Finding the pressure that gives CdSn3S4 (P4mm) a set density

We calculate the density of CdSn3S4 (P4mm) with rev-vdW-DF2 in VASP at several values of the pressure until it equals 5.875 g/cm³ within 0.050 g/cm³. The calculations can be run at 0, 2, 4 and 6 GPa and at no other setting.

The run at 0 GPa comes out at 5.000 g/cm³. So far the value is too low, and pressure raises the density. This points to 4 GPa, giving 5.872 g/cm³. This matches 5.875 g/cm³ within the tolerance. The search ends after two runs.